Which share of Se replaced by Te gives TiSe3 (P2_1/m) a formation energy of -0.827 eV/atom, within 0.020 eV/atom? Runs with r2SCAN+D3(BJ) in GPAW 26.7.0 settle it. Only 0, 33.3, 50, 83.3 and 100 % are available as settings for the runs.

At 0 %, the first result is -0.967 eV/atom. Since the first run, at an extreme setting, came out too low, the search can only move in one direction. 50 % is next and yields -0.768 eV/atom.

A linear estimate based on the last two runs gives about 35 %. The closest setting available is 33.3 %, with -0.827 eV/atom. That meets the target -0.827 eV/atom within the tolerance. Search complete after three runs.